For Sr2TiRuO6 (P4/mmm), the biaxial strain in the (100) plane is sought at which the in-plane stress equals 7.209 GPa to within 0.800 GPa. The in-plane stress is calculated with r2SCAN using VASP. Only the settings -2.4, -1.2, +1.2 and +2.4 % were available for the calculations.

At −1.2 %, the result was −5.244 GPa. Given that more stretching needs more tensile stress, a value that is too low indicates on which side the next setting should lie. Accordingly, +1.2 % was chosen and gave 4.689 GPa. The result moved towards the target without reaching it. A run further on, at +2.4 %, gave 8.751 GPa. No available setting gives a result within the tolerance. The two settings on either side of the target of 7.209 GPa are +1.2 % and +2.4 %, and the closer of them is +2.4 %, which gave 8.751 GPa. Linear interpolation between their results indicates a setting of about +1.9 %.